Adjusting the share of Sc replaced by In to reach a wanted band gap in ScN (zinc blende)

We want the share of Sc replaced by In at which ScN (zinc blende) has a band gap of 2.15 eV. A deviation of up to 0.10 eV is acceptable. The calculations use PBE in ABINIT. Only the settings 0, 25, 50, 75 and 100 % are available for the calculations.

We begin at 75 %. The result is 1.03 eV.

This is too low. One run alone does not tell us which way to go, so we try 25 %. It gives 2.16 eV. The result agrees with the target 2.15 eV within the tolerance. We stop after two runs.